Using VASP 6.6.1 with PBE, runs at several settings were made to find the pressure at which the lattice parameter a of CaVO3 (cubic perovskite) is 3.7642 Å, within 0.0040 Å. Only the settings 0, 3, 6, 9 and 12 GPa were available for the runs.

The first run, at 12 GPa, gives 3.7330 Å. It is known that pressure usually shortens the lattice parameters. As the current value was too low, this pointed towards 6 GPa, and that run returned 3.7662 Å. This value is sufficiently close to the target, and so no further runs were needed.